# Finding the pressure that gives TiWO5 (Pm) a prescribed volume per atom

For TiWO5 (Pm), the volume per atom depends on the pressure. The aim is to find the setting that gives 12.252 Å³ within a tolerance of 0.030 Å³, and PBE calculations in SIESTA 5.4.2 are used for this. The settings at which a calculation may be performed are restricted to 0, 2.5, 5 and 7.5 GPa.

A starting value of 12.011 Å³ is obtained at 2.5 GPa. It is known that pressure lowers the volume per atom. With the current value too low, the setting is therefore moved to 0 GPa, and 12.270 Å³ is obtained. This is within the tolerance, and the search is ended.